Which of 9 crystals that contain ruthenium has a density of 10.58 g/cm³, within 0.20 g/cm³? To answer this, we calculated the density of the candidates one at a time, with PET-OMat-S in UPET 0.3.1.

Below, each candidate appears with its mean atomic mass, which was available from the outset.

```json
[
  {"candidate": "Ru4N", "structure": "Pm-3m", "mean atomic mass (u)": 83.7},
  {"candidate": "CoIr2Ru3", "structure": "P-3m1", "mean atomic mass (u)": 124.4},
  {"candidate": "CoRu5", "structure": "P-6m2", "mean atomic mass (u)": 94.0},
  {"candidate": "LiCd2Ru", "structure": "Heusler", "mean atomic mass (u)": 83.2},
  {"candidate": "Mn3Ru3AsP2", "structure": "P-62m", "mean atomic mass (u)": 67.2},
  {"candidate": "AlRu", "structure": "R-3m", "mean atomic mass (u)": 64.0},
  {"candidate": "VRu4Ge", "structure": "P-6", "mean atomic mass (u)": 88.0},
  {"candidate": "RuB2", "structure": "Pmmn", "mean atomic mass (u)": 40.9},
  {"candidate": "Co2NiRuSi8", "structure": "Cm", "mean atomic mass (u)": 41.9}
]
```

Earlier results for crystals that contain ruthenium show that those with a higher mean atomic mass mostly also have a higher density, and this was used to guide the choice of candidates. Our starting point was CoRu5, for which the calculation gave 11.72 g/cm³. Since the value lay above the target, the next candidate was LiCd2Ru, which has a lower mean atomic mass of 83.2 u, and its calculation returned 8.07 g/cm³. A linear estimate from the latest two points places the target at a mean atomic mass of about 90.6 u, and VRu4Ge, whose mean atomic mass of 88.0 u is closest among those left, gave 10.04 g/cm³. After three runs, the search closes without finding the crystal it was looking for. The rule behind the search, applied to the results so far, calls for a mean atomic mass between 88.0 u and 94.0 u, but no candidate that remains untried lies within those bounds. Of the crystals computed, VRu4Ge came closest, with 10.04 g/cm³.